Candidates for a target volume per atom among crystals of 5 elements

The task is to find which of 11 crystals of 5 elements has a volume per atom of 33.7 Å³, within 0.8 Å³. Single-candidate runs with MACE-MPA-0 in MACE 0.3.16 are used. The following table gives the mean atomic mass, known beforehand, for every candidate.

| candidate | mean atomic mass (u) |
|---|---|
| Mg4ZnHg3Te6Se2 (Cm) | 105.5 |
| MgZnAl2Ga2O8 (Imm2) | 29.4 |
| Cr3Ag2TeSe4S2 (P3) | 73.3 |
| SrCaTiPbO6 (I-4) | 47.9 |
| MgZnCd2Hg2Te6 (C2) | 123.4 |
| LaScInBiO6 (Pm) | 60.4 |
| SrCaZrTiO6 (P4_2/m) | 36.3 |
| TiTaAl3Co6Ni (Pmm2) | 60.2 |
| Cd2Sn2TeSe2S (Pmm2) | 97.5 |
| Cs2Y2Hg2SeS5 (Amm2) | 90.3 |
| BaSrHfTiO6 (Cm) | 54.7 |

Among crystals of 5 elements, a higher mean atomic mass mostly goes with a larger volume per atom, according to earlier results. The choice of the next candidate follows this trend. First, Cr3Ag2TeSe4S2 is calculated, giving 19.3 Å³. The value is below the target. The next candidate, MgZnCd2Hg2Te6, has a higher mean atomic mass (123.4 u) and gives 35.3 Å³. Since the result exceeds the target, the search turns to Mg4ZnHg3Te6Se2, whose mean atomic mass is lower, at 105.5 u. Its result is 33.2 Å³. This meets the target within the tolerance, and the search among the crystals ends here.